Our aim was to find a candidate among 11 crystals that contain iridium with a density within 0.30 g/cm³ of 21.21 g/cm³. The calculations were done one crystal at a time in the unnamed plane-wave code with r2SCAN+rVV10. Here is the mean atomic mass of each candidate, which is known before the search starts.

```
candidate          mean atomic mass (u)
IrRu3 (P6_3/mmc)                    124
LiCoIrSi (R-3m)                      72
Ir3SiO8 (Immm)                       61
Ni3IrSi4 (R3)                        60
Co2IrRuSi8 (Pmmm)                    53
Ir3RuSi8 (C2/m)                      75
TiAl2Ir (I4/mmm)                     74
LiCoIrSi (F-43m)                     72
Ni5Pt2IrSi8 (Pm)                     69
Al3Ir2 (P-3m1)                       93
IrW (P4/mmm)                        188
```

Our choice was guided by earlier results for crystals that contain iridium, where those with a higher mean atomic mass mostly also have a higher density.

For IrRu3, our first candidate, we get a density of 15.18 g/cm³.

That falls short of the target. Moving to a higher mean atomic mass, we tried IrW at 188 u, which gives 21.14 g/cm³.

Since this is within the tolerance of the target, we can stop here.